## Search for the pressure at which Ta2O5 (I4/mmm) reaches a set density

Aim: the pressure that brings the density of Ta2O5 (I4/mmm) to 5.82 g/cm³, within 0.01 g/cm³. Method: PBEsol in GPAW 26.7.0. The protocol allows runs at 0, 2.5, 5 and 7.5 GPa and at no other settings.

I start at 0 GPa. The result is 5.55 g/cm³. So far the value is too low. It is known that pressure raises the density. I therefore choose 5 GPa as the next setting and obtain 5.73 g/cm³.

I estimate the target at about 7.5 GPa with a straight line through the previous two runs. Running at 7.5 GPa, the nearest setting, I obtain 5.82 g/cm³. With this the target is met, and I close the search after three runs.

The table below lists all runs described above, in the order in which I made them.

| pressure (GPa) | density (g/cm³) |
|---|---|
| 0 | 5.55 |
| 5 | 5.73 |
| 7.5 | 5.82 |